Using SCAN in VASP, runs at several settings of thickness of a film with (11-20) faces are made until the ionisation energy of Al2O3 (R3m) lies within 0.002 eV of 6.982 eV. All structures come from an earlier relaxation with r2SCAN, a different method. Runs can be done only at 4.5, 6, 7.5 and 9 Å.

A first calculation at 7.5 Å yields 6.976 eV. One run cannot tell which way raises the value, so the next is at 9 Å. It gives 6.982 eV. The search therefore ends here, after two runs, with a result close enough to 6.982 eV.